# Finding the share of Hg replaced by Be for a set lattice parameter a in HgTe (zinc blende)

This entry finds the share of Hg replaced by Be at which the lattice parameter a of HgTe (zinc blende) reaches 5.7203 Å, within 0.0500 Å. Calculations with PBEsol in VASP supply each value. Only the settings 0, 25, 75 and 100 % are available for this search.

The first run, at 25 %, gives 6.2816 Å.
Too high so far. Since one run cannot show the direction, the search tries 75 % next, which gives 5.8463 Å.
By a linear estimate from the last two runs, the target lies at about 89 %. At the nearest setting, 100 %, the result is 5.6125 Å.
Between the neighbouring settings 75 % and 100 % the result passes 5.7203 Å, yet neither setting reaches the tolerance. The search reports 100 % as the closest, with 5.6125 Å, and estimates from a straight line that the target lies at about 88 %.